For Ge (diamond), we look for the biaxial strain in the (110) plane that gives a maximum zone-centre phonon frequency without LO shift of 304.0 cm⁻¹ within 0.6 cm⁻¹. Each run is a calculation with r2SCAN in VASP. Calculations can be carried out only at the following settings: -1.5, -1, -0.5 and 0 %.

The run at 0 % serves as a starting point and gives 295.7 cm⁻¹. An extreme setting was tried first. Its result falls short of the target, which leaves settings on one side only. Next: -0.5 %, with 299.8 cm⁻¹.

The last two runs suggest, by a linear estimate, a setting of about -1.01 %. The closest one available is -1 %, and it yields 304.1 cm⁻¹. Since this is within the tolerance, the search is complete.